For CuBiSbCl (P3m1), the question is what pressure gives a band gap of 0.35 eV, within 0.01 eV. Runs at different settings were calculated in CP2K with LDA. No settings other than 0, 0.5, 1 and 2 GPa can be used in the calculations.

The first run, at 1 GPa, gives 0.43 eV. This is higher than the target. To see which direction helps, a second run is made at 2 GPa, with a result of 0.35 eV. This meets the target of 0.35 eV within the tolerance, and the search ends.